The band gap of films that contain aluminium: a screening for a target value

Which of 10 films that contain aluminium has a band gap of 0.475 eV, within 0.100 eV? Calculations with PBEsol in VASP are run for one candidate at a time.

Previous calculations have determined the mean nearest-neighbour distance of all candidates. The table gives these results.

<table>
<tr><th>candidate</th><th>crystal structure</th><th>film</th><th>mean nearest-neighbour distance (Å)</th></tr>
<tr><td>AlGaO3(001)</td><td>C2/m</td><td>22.2 Å</td><td>1.799</td></tr>
<tr><td>NbAlO4(010)</td><td>P2_12_12</td><td>4.9 Å</td><td>1.833</td></tr>
<tr><td>AlB4As5(11-20)</td><td>R3m</td><td>7.0 Å</td><td>2.070</td></tr>
<tr><td>Al2Se3(010)</td><td>Cc</td><td>13.4 Å</td><td>2.363</td></tr>
<tr><td>YAl2N3(110)</td><td>Cmc2_1</td><td>10.0 Å</td><td>1.922</td></tr>
<tr><td>TiAl2(001)</td><td>–</td><td>12 Å, Al at the surface</td><td>2.712</td></tr>
<tr><td>Al2AsP(010)</td><td>Pmc2_1</td><td>6.8 Å</td><td>2.378</td></tr>
<tr><td>Y3AlO6(0001)</td><td>–</td><td>10 Å, Al at the surface</td><td>2.045</td></tr>
<tr><td>Al7As5N2(110)</td><td>–</td><td>14 Å, N at the surface</td><td>2.236</td></tr>
<tr><td>Sc2AlN3(100)</td><td>Cmc2_1</td><td>5.3 Å</td><td>1.966</td></tr>
</table>

Among films that contain aluminium, a larger mean nearest-neighbour distance mostly goes with a smaller value of the band gap, according to earlier results. The search uses this relation.

1. For the first candidate, AlGaO3(001), the band gap is 1.936 eV.
2. The result is above the target. Moving to a larger mean nearest-neighbour distance leads to AlB4As5(11-20), whose mean nearest-neighbour distance is 2.070 Å. The calculation gives 0.448 eV.

With this result the sought crystal is found. The search is complete.